At what pressure does the density of Ni2Si (Pnma) come to 7.89 g/cm³, within 0.04 g/cm³? The runs below, done with PBEsol in the unnamed plane-wave code, answer this. Keep in mind that we can run it at 0, 1.8, 4.2, 9, 18 and 30 GPa, and at no other setting.

The first setting tried was 0 GPa, and it gave 7.58 g/cm³. Up to now the value is too low. It is known that pressure raises the density. Following that, the search moves on to 1.8 GPa, where the result is 7.65 g/cm³. Going by a straight line through the last two points, the target should be reached near 8.0 GPa. The nearest available setting, 9 GPa, gave 7.88 g/cm³. That meets the target within the tolerance, so there was no need to go further. In all, the search used three runs.

I have collected all of these runs in the table below, kept in the order in which they were made.

| pressure (GPa) | density (g/cm³) |
|---|---|
| 0 | 7.58 |
| 1.8 | 7.65 |
| 9 | 7.88 |